We want to find the biaxial strain in the (0001) plane at which the band gap of ZnS (R3m) comes to 1.951 eV, to within 0.007 eV, and use PBE calculations in VASP 6.6.1 for this purpose. We cannot choose the setting freely, because runs are possible only at 0, +0.5, +1 and +1.5 %.

We start at 0 % and obtain 2.034 eV. Since the first run, made at the end of the range, gave a value that was too high, every setting that could lower it lies on the same side. We take +1 % next and find 1.949 eV. Since this lies within the tolerance, no further runs are needed. In total the search took two runs. If we interpolate between the runs, the value 1.951 eV itself is reached at roughly +0.976 %.